I looked for the strain along [110] under uniaxial stress at which the volume per atom of SiGe (zinc blende) comes to 21.145 Å³, within 0.010 Å³, using MS0 in VASP 6.6.1. The available settings for runs are -0.5, 0, +0.5 and +1 %, and no others.

At +1 %, the first run gives 21.342 Å³.
The value so far is too high. Since stretching a crystal usually gives it more volume, the next run was +0.5 %, which gave 21.287 Å³.
The linear estimate from the last two runs is about −0.79 %. The closest setting available is −0.5 %, giving 21.150 Å³.
This lies within the tolerance of the target, which ends the search.